Among 15 crystals that contain silicon, we look for a bulk modulus of 183.37 GPa, allowing 7.00 GPa. Candidates are calculated one after another with PET-MAD-S 1.6 in UPET. For each candidate, the mean nearest-neighbour distance is already known from earlier calculations:

| candidate | mean nearest-neighbour distance (Å) |
|---|---|
| Hf3TaSiC (Aem2) | 2.5158 |
| Pd2SiSn (Pmn2_1) | 2.5388 |
| Cu2SiSeS2 (Imm2) | 2.2081 |
| Si4SnC5 (I-4) | 1.9177 |
| SiGe5 (P-3m1) | 2.4288 |
| BaSr2CdSiGe4 (Cm) | 2.7889 |
| YNbCu2Si4 (P4mm) | 2.5220 |
| Ti2VSiC2 (P6_3mc) | 2.1597 |
| Ti2PtIrSi4 (Pm) | 2.4050 |
| TaSi2C3 (P3m1) | 1.9216 |
| Si6GeSn3 (R3m) | 2.4526 |
| NaCuSi (P6_3/mmc) | 2.5850 |
| CuAgSi (P6_3/mmc) | 2.5493 |
| HfSi5N8 (I-4) | 1.7536 |
| VW2Si3Ge3 (Cm) | 2.5880 |

Earlier results for crystals that contain silicon show that those with a larger mean nearest-neighbour distance mostly have a lower bulk modulus, which guides our choice among them.

1. NaCuSi comes first, and its bulk modulus is 44.53 GPa.
2. The result is below the target. Next is TaSi2C3, with a smaller mean nearest-neighbour distance of 1.9216 Å, giving 208.53 GPa.
3. The value is above the target. The next candidate should have a larger mean nearest-neighbour distance. Ti2VSiC2 has 2.1597 Å, and it gives 183.46 GPa.

The search ends here, since this crystal is the one that matches 183.37 GPa.